This search targets a minimum direct gap of 3.891 eV (within 0.007 eV) for NaLiNb2O6 (R3) by varying the biaxial strain in the (0001) plane. All runs use PBE in SIESTA 5.4.2. The settings available to me were -1.6, -0.8, 0, +0.8 and +1.6 %, and I have no results in between.

I begin at 0 %, where I find 3.979 eV.
The value so far exceeds the target. To find the right direction, I make a second run at −1.6 % and find 4.023 eV.
The change moved away from the target. I therefore try +0.8 %, on the opposite side, and obtain 3.940 eV.
The last two runs, joined by a straight line, put the target at roughly +2.22 %. At +1.6 %, the nearest available setting, I find 3.891 eV.
This matches the target of 3.891 eV within the tolerance, so I stopped the search after four runs.